Using the biaxial strain in the (11-20) plane to reach a given density for V5CN4 (R-3m)

At what biaxial strain in the (11-20) plane does the density of V5CN4 (R-3m) reach 6.234 g/cm³, to within 0.010 g/cm³? We answer this with calculations using PET-OMAD-S in UPET 0.3.1. The runs are restricted to -2, -1, 0, +1 and +2 %, and no other settings can be used.

The first run, at +2 %, gives 6.155 g/cm³. Our value is too low. It is known that stretching a crystal usually lowers its density, so the search continues with 0 %. This gives 6.302 g/cm³.

A linear estimate from the last two runs puts the target at about +0.9 %. The nearest setting we can use is +1 %, giving 6.228 g/cm³. As this falls within the tolerance, we stop the search, having made three runs in total.